I want the biaxial strain in the (001) plane at which the volume per atom of Ge2Sn4Te3Se3 (P2/m) reaches 26.98 Å³, within 0.03 Å³. I calculate it with PBEsol in VASP 6.6.1. My choice is limited to -1, -0.5, 0, +0.5 and +1 %.

Starting point 0 %. Result: 26.85 Å³. The value so far is too low. Since stretching a crystal usually gives it more volume, I moved to +1 %, which gave 27.13 Å³.

A linear estimate gives about +0.46 %. I take +0.5 %, the nearest setting, and get 26.99 Å³. That is within the tolerance, so I stop here.